I looked for a Young's modulus of 224.37 GPa, within 9.00 GPa, among 13 crystals of space group Cmmm. Each candidate was calculated in turn, using MACE-MPA-0 in MACE 0.3.16.

The table lists the volume per atom of every candidate. These values come from earlier calculations.

| candidate | volume per atom (Å³) |
|---|---|
| Fe5CuPt2 | 13.10 |
| Mn3Cd2Re3Ge4 | 17.69 |
| FeNi2Pt | 12.65 |
| Zr3VN4 | 11.45 |
| SiGeS2O2 | 13.52 |
| TaNbW4 | 16.74 |
| RhIr3O8 | 11.06 |
| Mg7ZnSe8 | 20.65 |
| BaCaAl4Ga4 | 21.59 |
| MnGe3Te4 | 26.55 |
| CoCu2Pt | 12.92 |
| La3Al2FeO9 | 11.47 |
| ZrHfNi4Si4 | 13.70 |

The choice follows a trend seen for crystals of space group Cmmm: where the volume per atom is larger, the Young's modulus is mostly lower.

ZrHfNi4Si4 came first, with a result of 204.50 GPa.

The result was below the target. So I went to a smaller volume per atom and chose FeNi2Pt (12.65 Å³). That gave 219.79 GPa.

That matches 224.37 GPa within the tolerance. This is the one. It took two runs.